This search covers 8 crystals of two elements. It looks for a magnetocrystalline anisotropy energy of 0.065 meV/atom, within 0.007 meV/atom. Each run is an LDA calculation in GPAW for a single candidate.

Earlier calculations give the orbital moment of the most magnetic element for every candidate. The table lists them.

| candidate | structure | orbital moment of the most magnetic element (μB) |
|---|---|---|
| FeCu | P4/mmm | 0.07 |
| MnNi3 | Cu3Au type | 0.04 |
| CoNi | P4/mmm | 0.09 |
| MnCo | CsCl type | 0.03 |
| FePt | P4/mmm | 0.08 |
| FeNi | P4/mmm | 0.07 |
| CrRh3 | Cu3Au type | -0.01 |
| MnFe | CsCl type | 0.04 |

The choice of candidates relies on earlier results for crystals of two elements. There, the magnetocrystalline anisotropy energy mostly rises with the orbital moment of the most magnetic element. Those with a higher orbital moment of the most magnetic element mostly have a higher magnetocrystalline anisotropy energy.

The search starts with CrRh3. The calculated magnetocrystalline anisotropy energy is 0.000 meV/atom. The value lies below the target. So the next candidate should have a higher orbital moment of the most magnetic element. MnCo is chosen, at 0.03 μB. Its result is 0.000 meV/atom. Since the value is too low, MnNi3 follows. Its orbital moment of the most magnetic element of 0.04 μB is higher. The calculation gives 0.000 meV/atom. The last result is too low. A crystal with a higher orbital moment of the most magnetic element is next. This is FeNi, with an orbital moment of the most magnetic element of 0.07 μB. It gives 0.069 meV/atom. The tolerance is met. This crystal is the result of the search.